Among 14 films with (11-20) faces that contain carbon, which one reaches a surface energy of 2.4 J/m², within 0.1 J/m²? Candidates are calculated one by one with PBE in GPAW.

From earlier calculations, the mean nearest-neighbour distance of each candidate is already known:

\begin{tabular}{lrrr}
\hline
candidate & crystal structure & film & mean nearest-neighbour distance (Å) \\
\hline
Al2CS(11-20) & R-3m & 8.0 Å & 2.113 \\
SiC(11-20) & R-3m & 6.2 Å & 1.680 \\
GePb2C(11-20) & R3m & 4.1 Å & 2.358 \\
K2Ge2CS(11-20) & P3m1 & 7.0 Å & 2.436 \\
Na2PtC2(11-20) & P-3m1 & 6.8 Å & 1.917 \\
MoSiC2(11-20) & R3m & 6.2 Å & 1.885 \\
TaGaC2(11-20) & R3m & 6.9 Å & 1.997 \\
TaNbC2(11-20) & P-6m2 & 4.6 Å & 2.108 \\
SiSnC2(11-20) & P3m1 & 6.7 Å & 1.936 \\
Si5C(11-20) & P3m1 & 3.6 Å & 2.045 \\
NbVC(11-20) & P3m1 & 6.1 Å & 2.022 \\
TiSiC2(11-20) & R3m & 6.4 Å & 1.885 \\
Ba2ScAsC(11-20) & P-6m2 & 4.2 Å & 2.664 \\
NbSiC2(11-20) & R3m & 8.0 Å & 1.913 \\
\hline
\end{tabular}

The choice is guided by a trend seen in earlier results for films with (11-20) faces that contain carbon: a larger mean nearest-neighbour distance mostly goes with a lower surface energy. The first candidate is TaGaC2(11-20), and its surface energy comes out as 1.9 J/m². That is too low, so a crystal with a smaller mean nearest-neighbour distance comes next: MoSiC2(11-20), whose mean nearest-neighbour distance is 1.885 Å. It gives 1.8 J/m². That moved away from the target for MoSiC2(11-20), so the rule based on mean nearest-neighbour distance clearly has limits. To bring the value up, SiC(11-20) is next, as its mean nearest-neighbour distance is smaller (1.680 Å). The result is 2.4 J/m². Close enough: this is the crystal that was wanted.